# Worked exercise: setting the lattice parameter c of Ga3PN2 (P6_3mc) through the pressure

Using PBEsol in Quantum ESPRESSO 7.5, we searched for the pressure at which the lattice parameter c of Ga3PN2 (P6_3mc) equalled 16.735 Å within 0.010 Å. The available settings were 0, 1.5, 3 and 6 GPa, and no calculations were made between or beyond them.

Starting at 0 GPa, we found 16.929 Å. Given a value that was too high, and given that pressure usually shortens the lattice parameters, the search moved to 3 GPa. The calculation returned 16.823 Å. A straight line through the last two runs reached the target at about 5.5 GPa. The nearest available setting was 6 GPa, which gave 16.728 Å. With the result inside the tolerance around the target of 16.735 Å, the search finished after three runs.